## Biaxial strain in the (001) plane as a control on the maximum zone-centre vibration frequency of ZnCoTe2 (P-4m2)

The aim here is to find the biaxial strain in the (001) plane at which ZnCoTe2 (P-4m2) attains a maximum zone-centre vibration frequency of 239.3 cm⁻¹, to within 0.5 cm⁻¹. The maximum zone-centre vibration frequency is computed with PBEsol in the unnamed code. No settings other than -1.5, 0, +1.5 and +3 % were considered in the runs.

The first run, at 0 %, gives 242.6 cm⁻¹. As the result is too high and the direction of change is not yet known, a second calculation at −1.5 % follows, giving 245.3 cm⁻¹. A linear estimate from the last two results places the target near +1.8 %. We therefore run at +1.5 %, the closest available setting, and obtain 239.4 cm⁻¹. With the result now inside the tolerance, the search ends. It required three runs in all.